Find one of 14 crystals that contain gallium whose bulk modulus is 227.3 GPa, within 8.0 GPa. You compute the candidates one after another using r2SCAN in VASP.

For each candidate we already know the volume per atom from previous calculations, as the table shows.

```
candidate,structure,volume per atom (Å³)
Al2GaSbAs2,P3m1,25.0
AlGaBi2,P3m1,32.4
Y2ScGaN4,P2/m,12.6
Y3GaN4,R-3m,13.3
Al3GaAs2P2,Pm,21.6
AlGa2N3,P3m1,11.1
AlGa2In3Sb6,P31m,32.1
ScAlGaN3,P3m1,9.7
GaAgHg2Se2S2,Fmm2,25.4
Zr3Ga,Cu3Au type,20.5
GaAs,zinc blende,22.8
Ga3SbAsP,Imm2,23.8
AlGa3O6,R3,9.4
GaSb,rock salt,23.7
```

Past results for crystals that contain gallium guide the search. In these crystals a larger volume per atom mostly means a lower bulk modulus. First you compute AlGaBi2 and get 43.7 GPa. That is too low, so the next candidate has a smaller volume per atom: Y3GaN4, with 13.3 Å³. It gives 176.3 GPa. Since the value falls short of the target, AlGa3O6 comes next, with a smaller volume per atom of 9.4 Å³. It gives 241.5 GPa. A straight line through the last two results puts the target at a volume per atom of about 10.2 Å³. Of the candidates left, ScAlGaN3 comes nearest with 9.7 Å³, and it gives 238.4 GPa. The result lies above the target. You move to a larger volume per atom and pick AlGa2N3 (11.1 Å³), which yields 202.0 GPa. After five runs, the search stops. The results and the search rule put the volume per atom of the wanted crystal between 9.7 Å³ and 11.1 Å³. No untried candidate falls in this window, so the search returns no crystal. Of all results, ScAlGaN3 comes closest, with 238.4 GPa.